The aim is to identify which of 11 crystals of space group I4/mmm has a maximum zone-centre phonon frequency without LO shift of 623 cm⁻¹ within 20 cm⁻¹. Candidates are calculated one after another with vdW-DF-C09 in SIESTA 5.4.2.

For each candidate, the mean nearest-neighbour distance obtained in earlier calculations is shown below.

```
candidate  mean nearest-neighbour distance (Å)
BaAl4                                    2.846
Hf2Cu                                    2.803
Ba2PbO4                                  2.281
Na4AsBr                                  3.030
PdAs2                                    2.717
Ba2SnO4                                  2.240
PdBi2                                    2.980
TaAl3                                    2.719
Sr2SiO4                                  2.030
Sr2PbO4                                  2.204
PdP2                                     2.526
```

Among crystals of space group I4/mmm, earlier results show that the maximum zone-centre phonon frequency without LO shift is mostly lower where the mean nearest-neighbour distance is larger. The candidates are chosen with this in mind. A first calculation is made for Hf2Cu, yielding 165 cm⁻¹. A smaller mean nearest-neighbour distance is sought in the next candidate because the last result lies below the target. This leads to Sr2SiO4, with 2.030 Å, which gives 628 cm⁻¹. Since 628 cm⁻¹, obtained for Sr2SiO4, is within the accepted tolerance, Sr2SiO4 is taken as the result of the search.